Among 13 films with (110) faces, a crystal is sought whose electron affinity is 2.312 eV ± 0.100 eV. Candidates are calculated one by one with HSE06 in VASP. Before the calculations reported here, each structure was relaxed using PBE.

Values of band gap for the candidates, from earlier calculations:

\begin{tabular}{lrrr}
\hline
candidate & crystal structure & film & band gap (eV) \\
\hline
SiC(110) & zinc blende & 6.2 Å, H-capped & 3.45 \\
GaSb(110) & zinc blende & 11.0 Å & 1.08 \\
HfSiO4(110) & F-43m & 8.8 Å & 1.78 \\
ScAlN2(110) & P4/mmm & 4.3 Å & 2.04 \\
InSb(110) & – & 9 Å, Sb at the surface & 1.31 \\
CuInS2(110) & I-42d & 5.9 Å & 1.98 \\
AlP(110) & – & 8 Å, P at the surface & 2.17 \\
CdSe(110) & zinc blende & 10.9 Å & 2.09 \\
C(110) & diamond & 6.3 Å, H-capped & 3.01 \\
CsI(110) & CsCl type & 13.2 Å & 4.28 \\
CdS(110) & zinc blende & 18.7 Å & 2.34 \\
KCl(110) & rock salt & 6.8 Å & 5.26 \\
RbNaTiF6(110) & F-43m & 9.0 Å & 6.33 \\
\hline
\end{tabular}

Rule from earlier results, limited to films with (110) faces: a larger band gap mostly goes with a smaller electron affinity. This rule guides the choice.

The first run, on CuInS2(110), yields 3.985 eV.

The result exceeds the target. The next candidate has a larger band gap: CsI(110) (4.28 eV), giving 1.367 eV.

A linear estimate gives about 3.45 eV for the band gap required. Among the candidates not yet calculated, SiC(110) is closest at 3.45 eV. Its result is 2.357 eV.

This is the crystal sought. The search is complete after three runs.